Searching crystals that contain hafnium for one with the wanted density

The question was which of 9 crystals that contain hafnium has a density of 10.465 g/cm³, to within 0.300 g/cm³. I calculated the density for one candidate at a time with HSE06 in VASP.

The mean atomic mass of each candidate, which was already available, is shown in the table that follows.

| candidate | structure | mean atomic mass (u) |
|---|---|---|
| HfIrAs | half-Heusler | 148.5 |
| HfIrSb | half-Heusler | 164.2 |
| CaHfN2 | P4/nmm | 61.6 |
| Sr2HfTiO6 | I4/m | 49.8 |
| HfO2 | Pca2_1 | 70.2 |
| HfGeO3 | cubic perovskite | 59.8 |
| Hf2SiGeO8 | I-4m2 | 48.8 |
| MgHfN2 | I4_1/amd | 57.7 |
| HfPd3 | Cu3Au type | 124.4 |

Among crystals that contain hafnium, a higher mean atomic mass usually goes with a higher density, at least in earlier results. That steered which candidates I picked. For HfIrSb, the first candidate, the density came out as 13.277 g/cm³. Being above the target, this pointed towards a lower mean atomic mass, so I took HfPd3 next, with a mean atomic mass of 124.4 u, and got 13.169 g/cm³. Too high, so I moved to a crystal with a lower mean atomic mass, namely HfO2 (70.2 u), which gave 10.651 g/cm³. This crystal fits the target, so no further candidates needed checking.